We look among 8 crystals of space group I4/mmm that contain chlorine for an effective electron mass of 0.30 mₑ, within 0.01 mₑ. The effective electron mass is computed for a single candidate at a time, using r2SCAN in VASP 6.6.1. Past calculations have worked out the minimum direct gap for each of these crystals. The table below collects them.

```
candidate,minimum direct gap (eV)
K2CdCl4,4.22
Cs2SnPbBr2Cl4,1.36
Tl2CdCl4,3.53
Ca2ZnCl2O2,3.65
Cs2Sn2BrCl5,0.83
Na5Cl4F,5.04
Ca4CCl4,1.10
Cd4CCl4,1.35
```

Earlier results give a useful hint, at least for crystals of space group I4/mmm that contain chlorine. The minimum direct gaps and effective electron masses mostly move together. So a candidate with a larger minimum direct gap likely has a larger effective electron mass.

The first candidate is Cd4CCl4. Its effective electron mass comes out at 0.16 mₑ. To bring the value up, we need a larger minimum direct gap. Cs2SnPbBr2Cl4 has 1.36 eV and gives 0.19 mₑ. That falls short. Next is Tl2CdCl4, whose minimum direct gap is larger at 3.53 eV. The calculation yields 0.40 mₑ. The search ends here without a match. Going by the results so far and the rule behind the search, the wanted crystal should have a minimum direct gap between 1.36 eV and 3.53 eV. None of the untried candidates falls in that range. The closest result came from Tl2CdCl4, at 0.40 mₑ.